The lattice parameter a of SrTe (rock salt) as a function of share of Te replaced by S

Using MACE-MPA-0 in MACE 0.3.16, we search for the share of Te replaced by S at which SrTe (rock salt) has a lattice parameter a of 6.582 Å, to within 0.030 Å. Calculations are available only at 0, 25, 50, 75 and 100 %.

We begin at 100 %, which gives 6.061 Å. At the extreme setting the first result was too low, which leaves settings on one side only. The next run, at 50 %, gave 6.427 Å. From the last two runs, a linear estimate puts the target at about 29 %. The closest available setting is 25 %, which gives 6.580 Å. This value falls within the tolerance, and no further runs are needed.